## GeBi3SbTe7 (P3m1): determination of the biaxial strain in the (0001) plane that yields a specified band gap

Calculations with LDA in GPAW 26.7.0 were used to establish at which biaxial strain in the (0001) plane the band gap of GeBi3SbTe7 (P3m1) comes to 0.327 eV, with a tolerance of 0.010 eV. These calculations start from structures relaxed with a different method, r2SCAN+rVV10. The runs are restricted to the settings -1.2, 0, +1.2 and +2.4 %.

The first setting tested was 0 %, giving 0.413 eV. Being above the target, this value calls for a second run to show which way to go. At +1.2 %, 0.330 eV was obtained. With this result inside the tolerance, the search was concluded after two runs.